## Going through crystals of three elements for one with the wanted density of states near the Fermi level

Looking for a density of states near the Fermi level of 0.479 states/eV per atom within 0.010 states/eV per atom among 10 crystals of three elements, calculating one candidate at a time with PBE in ABINIT. The structures used here were relaxed with LDA first. For guidance, the mean atomic mass of each candidate, already known:

| candidate | mean atomic mass (u) |
|---|---|
| Al3SbN4 (P-43m) | 32.34 |
| Zn2CuO3 (P3m1) | 40.38 |
| HfWSi4 (F222) | 79.11 |
| Zn2SeS (P4/mmm) | 60.45 |
| Ti2Nb3N5 (P-6m2) | 44.45 |
| WMo3N4 (P-3m1) | 65.96 |
| TaNbN2 (Pmm2) | 75.47 |
| TiTaSi2 (Cmmm) | 71.25 |
| ZrHfC2 (P4/mmm) | 73.43 |
| TiWSi4 (F222) | 57.34 |

The choice is guided by earlier results for crystals of three elements, where a higher mean atomic mass mostly came with a lower density of states near the Fermi level.

The first run is HfWSi4, giving 0.283 states/eV per atom.

Below target. Next is TiWSi4, with a lower mean atomic mass (57.34 u). Result: 0.324 states/eV per atom.

Too low, so we chose Zn2CuO3, with a lower mean atomic mass of 40.38 u. It gives 0.484 states/eV per atom.

That settles it: this is the crystal we were looking for.